To find the pressure at which BiVO4 (I4_1/amd) has a band gap of 3.327 eV (within 0.030 eV), calculations were run with GLLB-SC using GPAW 26.7.0. Before these calculations, all structures were relaxed with a different method, PBEsol. The settings covered by the runs are 0, 3, 6, 9 and 12 GPa. No other settings can be checked with this data.

A first run is made at 0 GPa. It gives 3.684 eV. The first run used a setting at one end of the available range, and its value came out too high. Only settings on one side of it remain, so the next run uses 6 GPa. It gives 3.327 eV. Since this falls within the tolerance, the search is complete.